**Finding the isotropic strain that gives Al2Pt (Fm-3m) a chosen pressure**

The aim is to find the isotropic strain that brings the pressure of Al2Pt (Fm-3m) to 5.0 GPa within 0.9 GPa. We calculate this with PBEsol in the unnamed plane-wave code. We compute this quantity only at -3, -2, -1.5, -1, -0.5, +0.5, +1, +1.5, +2, +2.5 and +3 %.

The search begins at -0.5 %, which yields 2.2 GPa. So far the value is too low. The known trend that compressing the lattice raises the pressure points toward -2 %, and the run there produces 9.6 GPa. Drawing a straight line through the two latest results places the target at about -1.07 %. At the nearest setting, -1 %, we find 4.5 GPa. This result lies within the tolerance, and the search ends.